## Searching crystals of space group Pnma for one with the wanted formation energy

Here is how I searched 14 crystals of space group Pnma for a formation energy of -1.41 eV/atom, to within 0.10 eV/atom. Each candidate was calculated separately with PBE in the unnamed plane-wave code.

I already had the mean nearest-neighbour distance of every candidate from previous calculations, listed below.

```
candidate	mean nearest-neighbour distance (Å)
HfSO5	1.61
MgSiO3	1.85
TiO2	1.84
ZnSnO3	2.04
Nb3C2	2.24
Fe3C2	1.96
WP	2.47
VSeO5	1.69
Cr3C2	2.01
LiFeAsO4	1.82
TiSiGe	2.68
Mo3C2	2.17
SnTeO5	1.86
YNiO3	2.01
```

For crystals of space group Pnma, previous results suggest that a larger mean nearest-neighbour distance tends to mean a higher formation energy, and I picked candidates accordingly.

The first crystal I calculated was Mo3C2, which gave -0.07 eV/atom. That was too high. I tried LiFeAsO4 next, with a mean nearest-neighbour distance of 1.82 Å, which is smaller, and found -1.39 eV/atom. So this is the crystal I was looking for, and I stopped after two runs.